We now ask which of 9 crystals that contain aluminium has a formation energy of −0.3965 eV/atom, within 0.0100 eV/atom, calculating the formation energy for one candidate at a time with revPBE+D3(BJ) in CP2K. The following table summarises the volume per atom for all candidates, as obtained in earlier calculations.

| candidate | structure | volume per atom (Å³) |
|---|---|---|
| Al2AsP | R-3m | 16.24 |
| AlGa3In2P6 | Cm | 21.63 |
| AlIn6P7 | R3m | 24.48 |
| Al3B2As3P2 | Imm2 | 17.48 |
| AlInSbAs | Pm | 28.08 |
| Al2InSb2As | P3m1 | 28.28 |
| AlB6P7 | R3m | 12.12 |
| GaAlP2 | Cm | 19.86 |
| CaAl2Ge2 | P-3m1 | 20.55 |

Among crystals that contain aluminium, a larger volume per atom has mostly gone together with a higher formation energy in earlier results. We use this trend to decide which candidate to try next.

1. We start with AlInSbAs, whose formation energy comes out as −0.1082 eV/atom.
2. This is too high, so a crystal with a smaller volume per atom is chosen next: Al3B2As3P2, with a volume per atom of 17.48 Å³. It gives −0.1228 eV/atom.
3. As the last result is too high, we pick AlB6P7, whose volume per atom of 12.12 Å³ is smaller, and find −0.3908 eV/atom.

The result lies close enough to the target of −0.3965 eV/atom, and this crystal is therefore the one sought.